The question here is what biaxial strain in the (001) plane brings the volume per atom of WMo (Cmmm) to 15.99 Å³, within 0.03 Å³. Runs with PBE in Quantum ESPRESSO 7.5 are used to find it. The data set contains runs for -2, -1, 0, +1 and +2 %, and for no other settings.

The first run, at +2 %, gives 16.33 Å³.

The value so far is too high. Since stretching a crystal usually gives it more volume, the next run uses 0 %, which gives 15.98 Å³.

This is within the tolerance, and the search ends after two runs.